### The maximum zone-centre phonon frequency without LO shift of crystals of space group Amm2 and a search for a target value

Here the question is which of 13 crystals of space group Amm2 has a maximum zone-centre phonon frequency without LO shift of 232.6 cm⁻¹, within 30.0 cm⁻¹. To answer it, I calculate the maximum zone-centre phonon frequency without LO shift with PBEsol in VASP 6.6.1, one crystal at a time. I do not need to calculate the mean atomic mass. It is known for all candidates and listed here.

```
candidate  mean atomic mass (u)
KNaTa2O6                     52
Al4PN3                       23
HfPN3                        50
RbNaTa2O6                    57
Ba2ScNbO6                    51
Ga4Sb3As                     90
CsNaTa2O6                    61
Al4Sb3As                     69
TiNb2CN2                     46
SrTi2PbO6                    49
Cd3PbTe4                    132
GaIn3Sb4                    113
ZnSiO3                       28
```

For crystals of space group Amm2, earlier results suggest that the maximum zone-centre phonon frequency without LO shift is mostly lower where the mean atomic mass is higher. I let this guide the search.

I start with CsNaTa2O6, whose maximum zone-centre phonon frequency without LO shift comes out as 839.7 cm⁻¹. That is too high, so I turn to a crystal with a higher mean atomic mass: GaIn3Sb4, whose mean atomic mass is 113 u. It gives 195.2 cm⁻¹. The result lies below the target. Next I take Ga4Sb3As, with a lower mean atomic mass of 90 u, and obtain 233.3 cm⁻¹. This is the crystal I was looking for, so the search ends here.